Crystals of space group R3m: a search by degree of spin polarisation near the Fermi level

In this exercise I search 10 crystals of space group R3m for a degree of spin polarisation near the Fermi level of 90 %, within 4 %, calculating one candidate at a time with PBEsol in GPAW 26.7.0. For each candidate, the mean nearest-neighbour distance is known from earlier work, and I collect the values in the following table.

| candidate | mean nearest-neighbour distance (Å) |
|---|---|
| CrCdSe2 | 2.51 |
| MnInH3 | 1.84 |
| V2Mn3Ga2Co | 2.46 |
| KVSe2 | 2.72 |
| TiCrCN | 2.05 |
| TiCrSiN | 2.12 |
| ZrVSiC | 2.24 |
| V2NiPtSi2 | 2.36 |
| TaMnB4 | 1.91 |
| CoAgBr2 | 2.44 |

I choose the candidates using a trend from earlier results: among crystals of space group R3m, the degree of spin polarisation near the Fermi level is mostly higher where the mean nearest-neighbour distance is larger.

Starting with CrCdSe2, I find 100 %. Too high. The next candidate should have a smaller mean nearest-neighbour distance, so I pick CoAgBr2 (2.44 Å), which gives 97 %. By a straight line through the two latest results, the target should lie at a mean nearest-neighbour distance near 2.28 Å. The remaining crystal closest to this is ZrVSiC (2.24 Å). Its result is 0 %. Since the value is too low, I move to V2NiPtSi2, whose mean nearest-neighbour distance is larger at 2.36 Å. The result is 89 %. This is the crystal I was after, which ends the search.